Which of 9 crystals that contain thallium has a minimum direct gap of 3.278 eV, within 0.090 eV? Candidates are calculated one at a time with PBE using Quantum ESPRESSO. The structures used here come from an earlier relaxation with PBEsol.

Each candidate has a known mean atomic mass. These values are listed here.

| candidate | structure | mean atomic mass (u) |
|---|---|---|
| Rb2TlBiCl6 | Fm-3m | 79.70 |
| TlBiS2 | R-3m | 119.37 |
| TlBiTeSe | R3m | 154.98 |
| Tl3AsSe3 | R3m | 132.14 |
| Rb2TlSbCl6 | Fm-3m | 70.98 |
| InTlS2 | R-3m | 95.83 |
| Rb2ScTlCl6 | Fm-3m | 63.30 |
| LuTlS2 | R-3m | 110.87 |
| RbTl2BiI6 | Fm-3m | 146.46 |

The choice of candidate relies on earlier results for crystals that contain thallium. In those results, the minimum direct gap is mostly smaller where the mean atomic mass is higher. The search starts with Tl3AsSe3. The result is 0.362 eV. This is too low. So a crystal with a lower mean atomic mass is next: Rb2ScTlCl6, with 63.30 u. It gives 3.221 eV. This matches the target of 3.278 eV within the tolerance. The search ends with this crystal.